Target band gap among crystals of space group Imm2

Which of 9 crystals of space group Imm2 has a band gap of 2.315 eV, within 0.090 eV? The band gap is calculated with r2SCAN+rVV10 in VASP 6.6.1, one candidate at a time. Before these calculations, the structures were relaxed using PBEsol. Each candidate's mean atomic mass is known beforehand and given below.

| candidate | mean atomic mass (u) |
|---|---|
| In3SbP2 | 88.0 |
| In3SbAs2 | 102.7 |
| AlIn2As3 | 80.2 |
| BaSrZr2O6 | 50.3 |
| In3SbN2 | 82.4 |
| Ni2PdPt2 | 122.8 |
| HfTiSi2O8 | 34.2 |
| Si3Ge7 | 59.3 |
| Co3NiRh | 67.7 |

The choice is guided by earlier results for crystals of space group Imm2: a higher mean atomic mass mostly means a smaller band gap.

First: Ni2PdPt2, giving 0.000 eV.

Too low, hence In3SbN2, with mean atomic mass 82.4 u, which is lower. It gives 0.000 eV.

Below the target, so a lower mean atomic mass is needed: HfTiSi2O8, at 34.2 u, gives 2.287 eV.

So this crystal is the one sought.